For Sr2NbInO6 (Fm-3m), I want the pressure that puts the band gap at 3.70 eV, within 0.01 eV. The runs use PBE in GPAW 26.7.0. The available settings are 0, 1.5, 3 and 4.5 GPa, and I have no runs between them.

My first run is at 0 GPa and yields 3.63 eV. The first run uses the setting at one end of the range and gives a value that is too low. Only settings on one side remain, so 1.5 GPa comes next. It gives 3.67 eV.

A straight line through the last two runs reaches the target at about 2.6 GPa. The nearest available setting is 3 GPa, which gives 3.70 eV. That is close enough to the target of 3.70 eV, and the search ends here.

All runs mentioned so far are summarized below, in the order they were done.

```
pressure (GPa)  band gap (eV)
0                        3.63
1.5                      3.67
3                        3.70
```